At what biaxial strain in the (001) plane does the volume per atom of Hg2SO4 (P2/c) come to 16.493 Å³, within 0.020 Å³? To answer this, we ran calculations with r2SCAN+D3(BJ) in VASP 6.6.1 at a sequence of settings. The calculations could only be carried out at -3, -2, -1 and 0 %, so the answer has to be read from these settings.

The search opened with a run at 0 %, which gave 16.605 Å³. The value obtained so far was too high, and since stretching a crystal usually gives it more volume, the search moved to −1 %, which gave 16.497 Å³. This lies within the tolerance, so the search ended here after two runs.